### Tuning the density of ZnO (zinc blende) by biaxial strain in the (111) plane

Using UPET with PET-OMat-S, I looked for the biaxial strain in the (111) plane at which the density of ZnO (zinc blende) came to 5.52 g/cm³, allowing a deviation of 0.01 g/cm³. The calculations could only be run at -1.5, -1, -0.5 and 0 %.

The starting point was -1.5 %, and the run there gave 5.55 g/cm³.

With the result too high, I used the fact that stretching a crystal usually lowers its density to pick the side of the next step. -0.5 % gave 5.48 g/cm³.

From a linear estimate based on the last two runs, the target lay at about -1.07 %. I used -1 %, the nearest setting available, and got 5.52 g/cm³.

The result was within the tolerance, which ended the search after three runs.